# Setting the maximum zone-centre phonon frequency without LO shift of Al2Cu (antifluorite) through the choice of biaxial strain in the (001) plane

Task: find the biaxial strain in the (001) plane at which Al2Cu (antifluorite) has a maximum zone-centre phonon frequency without LO shift of 351.7 cm⁻¹ ± 2.0 cm⁻¹, using EAM in LAMMPS. The available settings are -3, -2, -1 and 0 %, and no others.

The first run, at 0 %, gives 322.0 cm⁻¹. The first run used an end setting of the range and its result was too low, so only settings on one side remain. The next is −1 %, which gives 336.5 cm⁻¹. A straight line through the last two runs reaches the target near −2.0 %. The nearest available setting is −2 %, which gives 350.6 cm⁻¹. The result is close enough to 351.7 cm⁻¹, and the search ends here.